The aim is the number of layers at which the minimum direct gap of WSe2 (P6_3/mmc) comes to 1.543 eV, within 0.004 eV. The runs use LDA in GPAW 26.7.0. The crystal structures were relaxed beforehand with rev-vdW-DF2. Only the settings 1, 2, 3 and 5 layers can be computed.

Starting at 1 layer, the value is 1.613 eV. The opening run, at an extreme setting, gave too high a value. That leaves settings on a single side. Next is 2 layers, with a result of 1.565 eV.

The step helped but did not reach the target. A run further on, at 3 layers, yields 1.544 eV. That result meets the target of 1.543 eV within the tolerance. The search stops after three runs.

The table gives every run from this text, in order of execution.

<table>
<tr><th>layers</th><th>minimum direct gap (eV)</th></tr>
<tr><td>1</td><td>1.613</td></tr>
<tr><td>2</td><td>1.565</td></tr>
<tr><td>3</td><td>1.544</td></tr>
</table>